The change in volume per atom across indium-doped crystals and a match to the target

To find which of 13 indium-doped crystals has a change in volume per atom within 0.1 % of 2.3 %, I calculated the candidates in turn with MACE-MPA-0, using MACE.

I already had the distance to the site's neighbours of every candidate from previous calculations, listed below.

| candidate | crystal structure | defect | mean distance to neighbours (Å) |
|---|---|---|---|
| Si5GeN8 | Pm | In-doped, cell of 28 atoms | 2.045 |
| TiO2 | Pnma | In-doped, cell of 24 atoms | 2.154 |
| Ca2NiN2 | I4/mmm | In-doped, cell of 30 atoms | 2.013 |
| ZnSiO3 | R3m | In-doped, cell of 35 atoms | 2.187 |
| Ge2SiN4 | I-42d | In-doped, cell of 28 atoms | 2.125 |
| Pd5SnP | P4/mmm | In-doped, cell of 28 atoms | 2.883 |
| BaZnSbF | P4/nmm | In-doped, cell of 32 atoms | 2.899 |
| GaAlN2 | Cm | In-doped, cell of 36 atoms | 2.127 |
| SiGeO4 | I4_1md | In-doped, cell of 36 atoms | 2.066 |
| MoO2 | P4_2/mnm | In-doped, cell of 24 atoms | 2.173 |
| Ti3GeC2 | P6_3/mmc | In-doped, cell of 48 atoms | 2.974 |
| Ba5Al5Pb | P-6m2 | In-doped, cell of 33 atoms | 2.870 |
| Zn3SeS2 | R3 | In-doped, cell of 24 atoms | 2.568 |

For indium-doped crystals, previous results suggest that a larger distance to the site's neighbours tends to mean a smaller change in volume per atom, and I picked candidates accordingly.

I began with In-doped Pd5SnP and found a change in volume per atom of -0.1 %. Too low. Next I took In-doped ZnSiO3, whose distance to the site's neighbours is smaller (2.187 Å), and got 2.1 %. From a linear estimate based on the last two results, the target should be near a distance to the site's neighbours of 2.124 Å. The closest remaining candidate is In-doped Ge2SiN4, at 2.125 Å, which gave 2.8 %. A linear estimate from the two latest results gives a distance to the site's neighbours near 2.169 Å. I picked In-doped MoO2, whose distance to the site's neighbours of 2.173 Å is closest, and found 0.8 %. As the last result was too low, the search moved to a smaller distance to the site's neighbours and took In-doped GaAlN2 (2.127 Å), giving 2.3 %. So this one fits, and I did not need to look further.